This search looks for the biaxial strain in the (11-20) plane that gives AlN (wurtzite) a band gap of 3.974 eV. The tolerance is 0.010 eV. Each run uses PBEsol in VASP 6.6.1. The search is limited to 0, +0.8, +1.6 and +2.4 %. Runs cannot be made at any other setting.

At 0 %, the first calculation gives 4.112 eV. No setting lies past the one used first. That first value was too high. The search can therefore move in one direction only. It moves to +1.6 %, which gives 3.974 eV. The target is met. The search ends here, after two runs.